Using Quantum ESPRESSO with PBEsol, runs for MgGeN2 (P3m1) at different values of biaxial strain in the (0001) plane are made until the density comes within 0.02 g/cm³ of 4.23 g/cm³. Available settings for the runs: -3, -1.5, 0, +1.5 and +3 %, and no others.

A first run is made at -1.5 % and gives 4.43 g/cm³. Result too high at this point. It is known that stretching a crystal usually lowers its density. Following that, 0 % was tried and gave 4.33 g/cm³.

Fitting a straight line to the last pair of runs points to about +1.5 %. At +1.5 %, the nearest setting on offer, the result is 4.24 g/cm³. This meets the tolerance. Search finished.